Which of these 11 crystals of three elements has a formation energy of −1.0636 eV/atom, within 0.0600 eV/atom? We find out by running r2SCAN in GPAW on one candidate at a time.

Here is the mean atomic mass for all the candidates, known before we begin:

```
candidate	mean atomic mass (u)
In3Au12Sb (Fmm2)	176.9
Ta2AsP (Imm2)	116.9
Hg3Te2Se (I-4m2)	156.0
Ca2HgH6 (I4/mmm)	31.9
Nb2CN (I4/mmm)	53.0
Mg3SiS (Imma)	26.6
AgAu2Sn (P-6m2)	155.1
Cu3SbTe4 (I-42m)	102.8
ScB3N4 (Cm)	16.7
K2MgCl4 (I4/mmm)	34.9
Ti2NbN3 (Immm)	38.4
```

For crystals of three elements, earlier results tell us something useful: when the mean atomic mass is higher, the formation energy is mostly higher too. So we let the mean atomic mass steer the search.

First up is Cu3SbTe4. It comes out at −0.1029 eV/atom. Too high. We move to a lower mean atomic mass and take ScB3N4, whose mean atomic mass is 16.7 u. It gives −1.0527 eV/atom. Here we find it: this is the crystal we are after.